## Tuning the volume per atom of TlBr (rock salt) by changing the strain along [001] under uniaxial stress

Using PBEsol in Quantum ESPRESSO, we will search for the strain along [001] under uniaxial stress at which the volume per atom of TlBr (rock salt) comes to 35.553 Å³, allowing a deviation of 0.050 Å³. In this tutorial, the only settings we can run are -1.2, 0, +1.2 and +2.4 %.

Starting at 0 %, the result is 35.228 Å³.

So far the value is too low. Since stretching a crystal usually gives it more volume, the next setting should lie on the side this points to, so we try +1.2 %. It gives 35.541 Å³. Since this lies within the tolerance, no further runs are needed.